This brief searches 11 crystals of space group I-4 for a volume per atom of 17.75 Å³ within 0.30 Å³. Candidates are calculated one by one with MS1 in VASP.

Known values of mean atomic mass for all candidates are as follows.

<table>
<tr><th>candidate</th><th>mean atomic mass (u)</th></tr>
<tr><td>MgGa2Te4</td><td>96.31</td></tr>
<tr><td>Si9Sn</td><td>37.15</td></tr>
<tr><td>ZnCuAgSnS4</td><td>60.47</td></tr>
<tr><td>Be2SiSnAs4</td><td>58.06</td></tr>
<tr><td>Cd2SnPbP4</td><td>84.33</td></tr>
<tr><td>Si9Ge</td><td>32.54</td></tr>
<tr><td>Cu2ZnSnS4</td><td>54.93</td></tr>
<tr><td>Si9C</td><td>26.48</td></tr>
<tr><td>Cd2SiGeP4</td><td>56.18</td></tr>
<tr><td>MgGa2Se4</td><td>68.52</td></tr>
<tr><td>Be2SiSnSb4</td><td>81.48</td></tr>
</table>

For crystals of space group I-4, earlier data link a higher mean atomic mass to a larger volume per atom in most cases, and this steers the selection.

A first calculation, for Cd2SiGeP4, gives 21.96 Å³. That is too high. The next candidate has a lower mean atomic mass: Si9Ge (32.54 u), which gives 20.44 Å³. As the value is above the target, Si9C is chosen next for its lower mean atomic mass of 26.48 u. It yields 17.72 Å³. The result is close enough to the target, and the search among crystals stops here.